Using GPAW 26.7.0 with HSE06@PBE, the ionisation energy is calculated for one of 13 films with (010) faces after another, until one comes within 0.100 eV of 5.873 eV. The structures used here come from an earlier relaxation with PBEsol.

For each candidate, the band gap is known from earlier calculations:

| candidate | crystal structure | film | band gap (eV) |
|---|---|---|---|
| Bi2O3(010) | P2_1/c | 12.1 Å | 3.19 |
| TaNbO5(010) | Cm | 9.6 Å | 4.08 |
| AlInP2(010) | Cm | 4.0 Å | 2.86 |
| AlB3PN3(010) | Cm | 4.2 Å | 1.54 |
| Ga2S3(010) | Cc | 12.8 Å | 2.76 |
| CaF2(010) | Pnma | 3.6 Å | 9.71 |
| LaYO3(010) | C2/m | 5.7 Å | 3.79 |
| Ge2SnC3(010) | Imm2 | 15.0 Å, H-capped | 2.44 |
| InI(010) | – | 12 Å, In at the surface | 1.80 |
| Ga3As2P(010) | Imm2 | 11.8 Å | 1.58 |
| Bi2Sb2Te3S3(010) | Cm | 4.1 Å | 2.08 |
| AlAsN2O(010) | Cc | 11.6 Å | 3.64 |
| CsInTe3(010) | P2_1/c | 6.6 Å | 2.42 |

For films with (010) faces, earlier results point to a simple pattern: the band gap and the ionisation energy tend to rise together. A larger band gap mostly means a higher ionisation energy, and the choice follows from that.

The first candidate is AlAsN2O(010), and its ionisation energy comes out as 7.301 eV. That is above the target. Next comes Bi2Sb2Te3S3(010), with a smaller band gap of 2.08 eV, and it gives 5.375 eV. A linear estimate from the last two results points to a band gap of about 2.48 eV. Ge2SnC3(010), at 2.44 eV, is the nearest of those left, and its result is 4.746 eV. With Ge2SnC3(010), the result went the wrong way. The band gap alone does not decide the outcome, and the search carries on. Since the result is below the target, a crystal with a larger band gap comes next. Bi2O3(010), at 3.19 eV, gives 5.858 eV. The result falls within the tolerance, so this crystal is the answer and no more candidates need checking.